Which of the crystals that contain sulfur has the wanted maximum zone-centre phonon frequency without LO shift?

We have 10 crystals that contain sulfur. We look for one with a maximum zone-centre phonon frequency without LO shift of 206.91 cm⁻¹, within 8.00 cm⁻¹. Each candidate is calculated separately with PET-MAD-S 1.6, using UPET. We start from the mean atomic mass, which is known for all candidates:

| candidate | structure | mean atomic mass (u) |
|---|---|---|
| GaIn3S4 | Cmmm | 67.80 |
| Zn4CdSe2S3 | R3m | 62.81 |
| Cd2Sn2Se3S | R3m | 91.40 |
| Hf2S | P6_3/mmc | 129.68 |
| SnPb5Se3S3 | Cm | 123.98 |
| CdHg3Te3S | Pmm2 | 141.13 |
| MgPb2SeS2 | Immm | 96.97 |
| Zn2BeS3 | Imm2 | 39.33 |
| ZnSnSeS | P4/mmm | 73.78 |
| MgS | P6_3mc | 28.18 |

Among crystals that contain sulfur, a higher mean atomic mass mostly goes with a lower maximum zone-centre phonon frequency without LO shift. This is known from earlier results, and it guides our choice. Start with Zn4CdSe2S3. Its maximum zone-centre phonon frequency without LO shift is 333.19 cm⁻¹. The result lies above the target. So we turn to MgPb2SeS2, which has a higher mean atomic mass of 96.97 u. Its value is 218.08 cm⁻¹. The value is above the target. The next candidate should have a higher mean atomic mass. We take SnPb5Se3S3, whose mean atomic mass is 123.98 u. The result is 209.55 cm⁻¹. So this is the crystal we wanted. The search took three runs.